### Adjustment of biaxial strain in the (001) plane to reach the required in-plane stress of ScRu (CsCl type)

The task was to find the biaxial strain in the (001) plane at which the in-plane stress of ScRu (CsCl type) reached -1.259 GPa, within 0.300 GPa. This was determined with LDA calculations in VASP. The available runs covered -1, -0.5, +0.5 and +1 %, and nothing in between or beyond.

A first calculation at +1 % returned 2.826 GPa. The last result was too high. The next setting, +0.5 %, was chosen on the side indicated by the fact that more stretching needs more tensile stress. It gave 1.429 GPa.

A straight line through the last two runs reached the target at about -0.46 %. The nearest available setting was -0.5 %, which gave -1.466 GPa. The tolerance was met, and the search ended here.